We look for the pressure at which HgTe (P3_121) has a lattice parameter a of 4.3642 Å. A result within 0.0090 Å of this counts as a match. All runs use PBEsol in VASP. We cannot choose any setting we like here. The only ones we can run are 0, 1, 2, 3 and 4 GPa.

We begin at 0 GPa. This first run gives 4.5170 Å. Let us use what we know from physics. The current value is too high, and pressure usually shortens the lattice parameters. That points us toward 1 GPa, and the calculation gives 4.4609 Å. If we draw a straight line through the last two results, it meets the target at roughly 2.7 GPa. We take the closest available setting, 3 GPa, and get 4.3677 Å. This is close enough to the target of 4.3642 Å, so the search ends after three runs.